The task is to find the share of Zr replaced by Ti at which the electronic permittivity of ZrO2 (P4_2/nmc) reaches 5.6, within 0.1, using PBEsol calculations in VASP. Only the settings 0, 25, 50, 75 and 100 % were available for the runs.

A first run is made at 25 % and gives 5.8. This is too high, and one run does not show which way to go, so a second run is made at 75 %. It gives 7.2. That step was in the wrong direction. On the other side, at 0 %, the result is 5.6. Here the target of 5.6 is met within the tolerance, after three runs in total.